### Finding the pressure at which HfTiO4 (Pmn2_1) reaches a given density

I looked for the pressure at which the density of HfTiO4 (Pmn2_1) comes to 6.98 g/cm³, within 0.03 g/cm³, using PBE in VASP. Runs are possible only at 0, 5, 10 and 20 GPa.

I started at 0 GPa, which gives 6.88 g/cm³. The value so far is too low. Since pressure raises the density, the next run was 10 GPa, which gave 7.19 g/cm³. The last two runs give a linear estimate of about 3.2 GPa. The next run is at 5 GPa, the nearest setting, and gives 7.04 g/cm³. The search ends without a setting inside the tolerance. 0 GPa and 5 GPa are neighbours, and 6.98 g/cm³ falls between their results, yet both miss it. 5 GPa comes closest with 7.04 g/cm³. Interpolating linearly between the two gives about 3.1 GPa for 6.98 g/cm³.